We want to find the biaxial strain in the (111) plane at which SrO (rock salt) has a mean nearest-neighbour distance of 2.568 Å, allowing a tolerance of 0.001 Å. The calculations use rigid-ion Morse in LAMMPS 22 Jul 2025. The calculations are restricted to the following settings: -1, -0.5, 0, +0.5 and +1 %.

A first calculation at +1 % gives a value of 2.581 Å. With the value too high, the choice of the next setting follows from the fact that stretching a crystal usually moves its atoms apart. Accordingly, +0.5 % is tried next, and it yields 2.577 Å. A straight line through the last two runs reaches the target at about -0.62 %. The nearest available setting is -0.5 %, which gives 2.568 Å. Since this matches the target of 2.568 Å within the tolerance, no further runs are needed.

The runs are gathered below in the order they were performed.

```
strain (%)  mean nearest-neighbour distance (Å)
1                                         2.581
0.5                                       2.577
-0.5                                      2.568
```